The task is to find the pressure at which the density of BaSrHf2O6 (P4/mmm) reaches 8.09 g/cm³, within 0.02 g/cm³. This is answered by calculations with PBE in VASP 6.6.1. The settings for which runs can be made are limited to 0, 2.5, 5, 7.5 and 10 GPa. Values between or beyond these cannot be calculated.

A first run is made at 2.5 GPa. It gives 7.88 g/cm³.
It is known that pressure raises the density. As the value so far is too low, the next setting lies on the side this indicates, and the run at 7.5 GPa gives 8.10 g/cm³.
This result is acceptable within the tolerance, which ends the search.
Interpolated between the runs, the value 8.09 g/cm³ itself lies at about 7.27 GPa.